To identify, among 12 crystals of space group Fmm2, a crystal with a shear modulus of 34.7 GPa to within 0.6 GPa, GFN1-xTB calculations in tblite are carried out for one candidate after another.

For each candidate the mean nearest-neighbour distance has been computed before, and the results are set out here.

| candidate | mean nearest-neighbour distance (Å) |
|---|---|
| Al2Ga2As3P | 2.4074 |
| Si2GeSn | 2.4584 |
| Si2Ge4SnPb | 2.5354 |
| Si4GeSn3 | 2.4809 |
| Si4Ge3Sn | 2.4539 |
| Al2Ga2AsP3 | 2.4028 |
| Si3Ge | 2.4258 |
| Ga3InAs2P2 | 2.4462 |
| Si2Ge3Sn3 | 2.5073 |
| Ge3Sn | 2.4974 |
| Si9Ge2Sn | 2.4253 |
| SiSn3 | 2.6071 |

Which candidate to try is decided with reference to crystals of space group Fmm2, for which earlier work shows that a larger mean nearest-neighbour distance is mostly accompanied by a lower shear modulus.

The first candidate is Al2Ga2As3P, whose shear modulus comes out at 31.5 GPa. This is too low, so a crystal with a smaller mean nearest-neighbour distance is taken next: Al2Ga2AsP3, whose mean nearest-neighbour distance is 2.4028 Å. It gives 35.0 GPa. This is the crystal that was sought, and the search ends after two runs.